Calculations with PBEsol in VASP 6.6.1, made for one candidate at a time, are used to identify which of 11 films that contain sulfur has an ionisation energy of 5.153 eV, within 0.060 eV. The crystal structures were relaxed beforehand with PBE.

Earlier calculations give the band gap of each candidate, as listed below.

```
candidate	crystal structure	film	band gap (eV)
Sn2Pb3S5(010)	C2/m	8.4 Å	1.1
Hg2SeS(11-20)	P3m1	8.7 Å	0.9
MgS(10-10)	P6_3mc	10.5 Å	0.3
MgSnPb4S6(110)	P2/m	7.2 Å	1.4
Ga2S3(010)	Cc	13.1 Å	1.7
CdHgS2(11-20)	R3m	8.4 Å	1.1
Pb2SeS(11-20)	R-3m	8.6 Å	1.2
ZnBe3TeSe2S(010)	Cm	7.6 Å	1.9
ZnSO4(100)	I-4	5.0 Å	4.2
ZnS(11-20)	R3m	7.7 Å	2.5
Rh2S3(0001)	R-3c	7.9 Å	0.2
```

Previous results show a trend within films that contain sulfur: a larger band gap mostly goes with a higher ionisation energy. The search uses this to choose. Calculation begins with ZnS(11-20), which gives 6.185 eV. Since the result exceeds the target, the next candidate is Pb2SeS(11-20), with a smaller band gap of 1.2 eV. Its result is 4.768 eV. The last two results, on a straight line, point to a band gap near 1.6 eV. Among the candidates not yet calculated, Ga2S3(010) (1.7 eV) lies nearest and gives 6.148 eV. Joining the last two results by a straight line gives a band gap of roughly 1.3 eV for the target. With a band gap of 1.4 eV, MgSnPb4S6(110) is the closest of those left, and its result is 5.104 eV. Since its value falls within the tolerance, this crystal is the one sought.